Search among crystals that contain bromine for a given effective electron mass

Among 12 crystals that contain bromine, a crystal with an effective electron mass of 0.36 mₑ ± 0.02 mₑ is sought. Candidates are calculated one by one with PBEsol in GPAW 26.7.0. For each candidate, the band gap from earlier calculations is as follows.

| candidate | band gap (eV) |
|---|---|
| Cs2IBr (Pmmm) | 3.67 |
| Rb4HfPtBr12 (P-3m1) | 1.38 |
| CaBr2 (Pnnm) | 4.50 |
| KBrO3 (R3m) | 3.38 |
| In2PBr (Pmn2_1) | 0.83 |
| Cs2SnPbBr2Cl4 (I4/mmm) | 0.79 |
| AgBr (rock salt) | 0.48 |
| Na2TeBr3Cl3 (R3m) | 2.00 |
| Tl2IBr (P4/mmm) | 1.42 |
| RbAgBr2 (P-3m1) | 2.05 |
| Ag2SeBr6 (Fm-3m) | 0.73 |
| Cs3ZnBr5 (I4/mcm) | 3.71 |

For crystals that contain bromine, earlier results indicate that the effective electron mass is mostly larger when the band gap is larger. This is used to select candidates. First, AgBr is calculated, giving 0.18 mₑ. This is too low, so a crystal with a larger band gap is next: Rb4HfPtBr12, with a band gap of 1.38 eV. It gives 0.84 mₑ. By a linear estimate, the target corresponds to a band gap of roughly 0.73 eV. Of those left, Ag2SeBr6, at 0.73 eV, is the closest and yields 0.24 mₑ. A straight line through the last two results puts the target at a band gap of about 0.86 eV. Of the remaining candidates, In2PBr comes nearest (0.83 eV). It gives 0.36 mₑ. This meets the target within the tolerance, and the search among the crystals ends here.